Search over biaxial strain in the (0001) plane for a set strain normal to the plane in SiC (R3m)

Question: which biaxial strain in the (0001) plane brings the strain normal to the plane of SiC (R3m) to 0.211 %, within 0.040 %? Method: PET-OMAD-S in UPET 0.3.1. The settings that can be computed are -2, -1, +1 and +2 %.

First run: -0.403 % at +2 %.
The last result was too low. The choice of the next setting follows from the fact that a crystal that is stretched in a plane usually gets thinner across it. That setting is +1 %. It yields -0.203 %.
A straight line through the last two runs reaches the target at about -1.1 %. The nearest available setting is -1 %. It gives 0.228 %.
This lies close enough to the target of 0.211 %. The search stops after three runs.

Runs, in the order performed:

```
strain (%)  normal strain (%)
2                      -0.403
1                      -0.203
-1                      0.228
```